We searched for the share of Se replaced by Te that gave InAgSe2 (R-3m) a lattice parameter a of 7.0606 Å, within 0.0400 Å. The calculations used r2SCAN in the unnamed code. The available settings were 0, 16.7, 50, 83.3 and 100 %. No others could be used.

A first run at 100 % came out at 7.3916 Å. The first run sat at the edge of the available settings, and its value came out too high. That left one side to search. 50 % came next and gave 7.1288 Å. Still short of the target, but in the right direction. We continued to 0 %, which gave 6.8587 Å. The runs at 0 % and 50 % bracketed the target. The next run was at 16.7 %, in between. It gave 6.9498 Å. We stopped here. The neighbours 16.7 % and 50 % gave results on either side of the target of 7.0606 Å, but both fell outside the tolerance. The closer was 50 %, at 7.1288 Å. Interpolating linearly between them gave roughly 37 %.